## Finding a target band gap for Zn2TeSe (I-42d) by varying the share of Zn replaced by Mg

Our question is simple to state: what share of Zn replaced by Mg brings the band gap of Zn2TeSe (I-42d) to 2.22 eV, to within 0.05 eV? Calculations with PBEsol in the unnamed plane-wave code will tell us. Runs are available at 0, 25, 50, 75 and 100 % and at no other settings.

We start at 50 % and get 1.71 eV. We are below the target, so we need a second point to see the trend. At 0 % we get 1.16 eV. The straight line through our last two points crosses the target near 96 %. Running at 100 %, the closest setting, gives 2.25 eV. We are now close enough to the target of 2.22 eV, and the search is complete after three runs.